At which biaxial strain in the (0001) plane does the volume per atom of Ga8Se5S3 (P3m1) reach 23.79 Å³, within 0.03 Å³? This is answered here by calculations with r2SCAN+D3(BJ) in the unnamed plane-wave code. Keep in mind that runs exist only for -1, -0.5, 0, +0.5 and +1 %, so the answer must be one of these settings.

A first calculation at 0 % yields 23.42 Å³. Because stretching a crystal usually gives it more volume, a result that is too low tells us which side to search on. The next run uses +0.5 % and gives 23.60 Å³.

From the last two runs, a linear estimate places the target at roughly +1.03 %. The next run is at +1 %, the closest available setting, and yields 23.77 Å³. Since this lies within the tolerance, the search is finished.

The following table gathers the runs from the text above, kept in the order in which they were done.

\begin{tabular}{lr}
\hline
strain (\%) & volume per atom (Å³) \\
\hline
0 & 23.42 \\
0.5 & 23.60 \\
1 & 23.77 \\
\hline
\end{tabular}